**Finding the biaxial strain in the (0001) plane that gives SiGe2Sn (R3m) a chosen mean nearest-neighbour distance**

At which biaxial strain in the (0001) plane does the mean nearest-neighbour distance of SiGe2Sn (R3m) reach 2.480 Å, to within 0.003 Å? Calculations with rev-vdW-DF2 in VASP answer this. The choice is restricted to -3, -1.5, 0, +1.5 and +3 %.

A first run is made at +3 %. It gives 2.517 Å. So far the result is too high. It is known that stretching a crystal usually moves its atoms apart. The search therefore moves to 0 %, which gives 2.489 Å.

A straight line through the two latest points meets the target at roughly −1.0 %. Next is −1.5 %, the nearest available, giving 2.475 Å. Closest result: −1.5 %, at 2.475 Å. It is still outside the tolerance. The target of 2.480 Å falls between the results for the neighbouring settings −1.5 % and 0 %, and a straight line between them reaches it at about −1.0 %. No setting fits.

For reference, the runs above in the order they were made.

| strain (%) | mean nearest-neighbour distance (Å) |
|---|---|
| 3 | 2.517 |
| 0 | 2.489 |
| −1.5 | 2.475 |